This section looks for the biaxial strain in the (0001) plane that gives GaN (wurtzite) a volume per atom of 11.766 Å³, allowing a tolerance of 0.030 Å³. The calculations were carried out with SevenNet-0 in SevenNet. In practice, runs were possible at the following settings and no others: 0, +1.2, +2.4 and +3.6 %.

I started at +3.6 %, which gives 12.326 Å³. It is known that stretching a crystal usually gives it more volume. As the result up to this point was too high, this pointed towards +2.4 %, which gave 12.134 Å³. The last two runs, joined by a straight line, point to about +0.1 %. At 0 %, the closest setting to that, the value is 11.747 Å³. As this falls within the tolerance, no further runs were needed.